We look for the biaxial strain in the (001) plane at which the band gap of SiGeO4 (Cmmm) reaches 5.27 eV, within 0.02 eV, and answer this with HSE06@PBE calculations in GPAW. These calculations start from structures that we relax beforehand with PBEsol. At present the workflow accepts just the settings -2.25, -1.5, -0.75 and 0 %.

The first result is 5.04 eV, at 0 %. Because the first run starts at the end of the available range and falls short of the target, the search continues only on the remaining side. Setting -1.5 % follows and yields 5.28 eV. This is within the tolerance, so the search ends.